# Search across crystals that contain platinum for a given elastic constant C44

The aim is to find, among 12 crystals that contain platinum, one with an elastic constant C44 of 32 GPa within 2 GPa. Candidates are calculated one by one using SevenNet-0 in SevenNet 0.13.0.

Earlier calculations give the following values of formation energy for the candidates.

| candidate | structure | formation energy (eV/atom) |
|---|---|---|
| AlPtMo6 | P-4m2 | -0.262 |
| CoCuPtRu | P4mm | 0.064 |
| NiPtSi | half-Heusler | -0.608 |
| Ni3Pd2Pt3 | P4mm | 0.049 |
| YFeNi3Pt | P-6m2 | -0.381 |
| PtGeF6 | R-3m | -1.424 |
| CuPt2Mo2 | I4mm | -0.200 |
| YPtBi | P4_2/mmc | -0.842 |
| Ni2PtSi6 | P-3m1 | -0.402 |
| Al4AgPtRu2 | R-3m | -0.616 |
| Al2NiCuPt | P3m1 | -0.575 |
| Zr6ZnPt | Pm-3 | -0.282 |

Among crystals that contain platinum, a higher formation energy has mostly gone with a higher elastic constant C44 in earlier results. The search uses this to decide which candidate to try.

The first candidate is Al2NiCuPt, with a calculated elastic constant C44 of 35 GPa. Since the value is too high, Al4AgPtRu2 is tried next because of its lower formation energy of -0.616 eV/atom. Its result is 31 GPa. The value is close enough to 32 GPa, so this is the crystal required.